We have 10 crystals that contain indium and want one with a band gap of 1.2 eV, give or take 0.1 eV. The band gap is calculated with PBEsol, using GPAW, for one crystal at a time. Keep in mind that the structures were not relaxed with the same method: the relaxation was done with r2SCAN.

To guide the search we use the mean atomic mass, already known for each candidate and listed below.

| candidate | mean atomic mass (u) |
|---|---|
| In2PN (Pmc2_1) | 68.7 |
| GaInN2 (P3m1) | 53.1 |
| InCuAg4Sn2 (Pm) | 105.9 |
| AlGa2In3N6 (Cm) | 49.6 |
| InPS4 (I-4) | 45.7 |
| InTlSe2 (I4/mcm) | 119.3 |
| NaInW2O8 (I-4) | 52.8 |
| Al2GaInSbAsP2 (Cm) | 62.1 |
| In8P7N (P3m1) | 71.8 |
| ScInSiGeO7 (P1) | 33.9 |

The search is guided by a trend seen in earlier results for crystals that contain indium, where a higher mean atomic mass mostly goes with a smaller band gap.

We start with InPS4. Its band gap is 2.3 eV. Since we are above the target, we move to a higher mean atomic mass. The candidate is In2PN (68.7 u), and it gives 0.0 eV. Drawing a straight line through the two latest results, we expect the target at a mean atomic mass of about 56.7 u. We take GaInN2, at 53.1 u, and obtain 0.3 eV. That is too low, so we turn to a crystal with a lower mean atomic mass: AlGa2In3N6, with 49.6 u. It gives 1.0 eV. After four runs, the search ends without a match. The results so far, together with the rule that guided the search, place the wanted crystal at a mean atomic mass between 45.7 u and 49.6 u, but none of the untried candidates falls in that range. The closest result was that of AlGa2In3N6, at 1.0 eV.